Search over thickness of a film with (010) faces for Cd4Te3Se (Cm). Target electron affinity: 4.16 eV ± 0.04 eV. Method PBEsol, program GPAW. Geometry came from a prior PBE relaxation. Runs are possible only at 4.6, 6.9, 9.2 and 11.5 Å.

The first calculation, at 9.2 Å, returns 4.04 eV. Result too low, direction unknown. At 4.6 Å: 3.29 eV. Direction reversed. Run at 11.5 Å returns 4.17 eV. This result is close enough to 4.16 eV, and the search ends.